Finding the strain along [111] under uniaxial stress at which WMo (CsCl type) attains a chosen volume per atom

I sought the strain along [111] under uniaxial stress at which the volume per atom of WMo (CsCl type) reaches 15.607 Å³ within 0.010 Å³, using EAM calculations in LAMMPS. Calculations can be carried out only at the following settings: -4.5, -3, -1.5 and 0 %.

The first run, at 0 %, gave 15.899 Å³. Given that stretching a crystal usually gives it more volume, and that the value so far was too high, the appropriate next setting was -1.5 %. At this setting I found 15.804 Å³. The last two runs, joined by a straight line, point to about -4.6 %. At -4.5 %, the closest available setting, I obtained 15.602 Å³. This is close enough to 15.607 Å³ to fall within the tolerance, so no further runs were needed.